Which pressure brings the density of Ni2PdRuSi2Ge2 (Pm) to 8.070 g/cm³? We accept results within 0.040 g/cm³. Each run is done with the unnamed code at the PBE level. The list of possible settings is fixed: 0, 5, 10 and 20 GPa. Runs at other settings are not possible.

Run 1 is at 10 GPa and gives 8.275 g/cm³.

The last result is too high. The relevant physics is that pressure raises the density. 5 GPa lies on the side this suggests. Its result is 8.061 g/cm³.

The result falls within the tolerance. The search is done, with two runs in total.

For exactly 8.070 g/cm³, interpolation gives a setting of about 5.21 GPa.